## Target volume per atom among crystals that contain iron

Calculations with SevenNet-l3i5 in SevenNet are made one candidate at a time to find which of 11 crystals that contain iron has a volume per atom of 13.468 Å³, within 0.100 Å³. The mean atomic mass of each candidate is already known and is listed below.

| candidate | structure | mean atomic mass (u) |
|---|---|---|
| FeSi2 | P4/mmm | 37 |
| Fe2RuPb | Heusler | 105 |
| Fe2Si3Ge | I4mm | 45 |
| AlFeCoNi | P4mm | 50 |
| FeCoPd2 | Pmmm | 82 |
| CrAlFe2 | Heusler | 48 |
| Fe3NiB4 | Imm2 | 34 |
| FeNi3Si4 | R3 | 43 |
| Sr2MnFeO6 | Fm-3m | 38 |
| AlFeN2O8 | C2 | 20 |
| Ti2MnFe | P4/mmm | 52 |

As a guide, earlier data on crystals that contain iron show that the volume per atom is mostly larger for those whose mean atomic mass is higher.

Candidate 1 is AlFeN2O8, and the result is 10.948 Å³. Since the value falls short of the target, a crystal with a higher mean atomic mass is chosen next. This is Ti2MnFe, at 52 u, which gives 13.084 Å³. The result is too low. The next candidate, FeCoPd2, has a higher mean atomic mass (82 u) and gives 13.418 Å³. This lies inside the tolerance, which identifies this crystal as the one sought.